Question: which of these 15 gallium-doped crystals reaches a substitution energy of 1.834 eV, within 0.090 eV? I answer it by calculating candidates one by one with SevenNet-0 in SevenNet. Here is the change in volume per atom of each candidate as known from earlier calculations.

<table>
<tr><th>candidate</th><th>crystal structure</th><th>defect</th><th>change in volume (%)</th></tr>
<tr><td>Zn2SiO4</td><td>I-42d</td><td>Ga-doped, cell of 28 atoms</td><td>0.21</td></tr>
<tr><td>Al12CuRu</td><td>Amm2</td><td>Ga-doped, cell of 56 atoms</td><td>0.38</td></tr>
<tr><td>Si2PbC3</td><td>Imm2</td><td>Ga-doped, cell of 30 atoms</td><td>1.37</td></tr>
<tr><td>CaCu2O3</td><td>Pmmn</td><td>Ga-doped, cell of 48 atoms</td><td>-0.02</td></tr>
<tr><td>Si2GeN4</td><td>Pm</td><td>Ga-doped, cell of 28 atoms</td><td>0.86</td></tr>
<tr><td>Si2Ge3Sn</td><td>P3m1</td><td>Ga-doped, cell of 24 atoms</td><td>-2.19</td></tr>
<tr><td>Ti2SiGe</td><td>Pmmm</td><td>Ga-doped, −1.2% biaxial strain in the (100) plane, cell of 32 atoms</td><td>0.59</td></tr>
<tr><td>InCuSiSe4</td><td>I-4</td><td>Ga-doped, cell of 35 atoms</td><td>-0.22</td></tr>
<tr><td>Al2Ru</td><td>P4/mmm</td><td>Ga-doped, cell of 24 atoms</td><td>0.18</td></tr>
<tr><td>BaAl9Fe2</td><td>P6/mmm</td><td>Ga-doped, cell of 24 atoms</td><td>2.68</td></tr>
<tr><td>Si6GeSn</td><td>P-42m</td><td>Ga-doped, cell of 32 atoms</td><td>-0.99</td></tr>
<tr><td>Si5GeC4</td><td>Cm</td><td>Ga-doped, cell of 30 atoms</td><td>0.84</td></tr>
<tr><td>Cr2AlB2</td><td>Cmmm</td><td>Ga-doped, +1% biaxial strain in the (100) plane, cell of 25 atoms</td><td>-0.01</td></tr>
<tr><td>MgZn2O3</td><td>P3m1</td><td>Ga-doped, cell of 24 atoms</td><td>1.56</td></tr>
<tr><td>ZnCr2S4</td><td>spinel</td><td>Ga-doped, cell of 28 atoms</td><td>0.53</td></tr>
</table>

In earlier results for gallium-doped crystals, the substitution energy is mostly higher when the change in volume per atom is larger. This tells me which candidate to try. First I calculate Ga-doped Si6GeSn: -0.281 eV. To bring the value up I need a larger change in volume per atom, so I calculate Ga-doped Si2PbC3 (1.37 %) and find 1.853 eV. This crystal meets the requirement, and the search ends.